# Search for a specified mean nearest-neighbour distance among crystals of four elements

This memo describes a search among 11 crystals of four elements for one with a mean nearest-neighbour distance of 2.246 Å, within 0.040 Å. Candidates are calculated one by one with r2SCAN in the unnamed code.

The table below lists the known mean atomic mass for each candidate.

```
candidate   structure  mean atomic mass (u)
Cs2BiSbO4          C2                 82.57
Ca2Hf2S3O3       Fmm2                 58.13
ZnBeTeSe         Pmm2                 70.24
ScVB2O6           R-3                 21.35
WMoSi2Ge2        Amm2                 80.20
NaLiCO3      P6_3/mmc                 14.99
Zn2Sn2Sb3P         C2                 95.55
LiLuRhSb        F-43m                101.64
Hf2NbVN4           Cm                 69.61
Li3AlGa2O6         Cm                 23.60
SrSc2HfO6      P4/mmm                 45.20
```

The selection relies on a trend seen in earlier results for crystals of four elements: those with a higher mean atomic mass mostly have a larger mean nearest-neighbour distance. A first calculation, for ZnBeTeSe, gives 2.385 Å. The result lies above the target, so Ca2Hf2S3O3 is taken next because of its lower mean atomic mass of 58.13 u. It gives 2.250 Å. This is the crystal in question, and no further candidates are examined.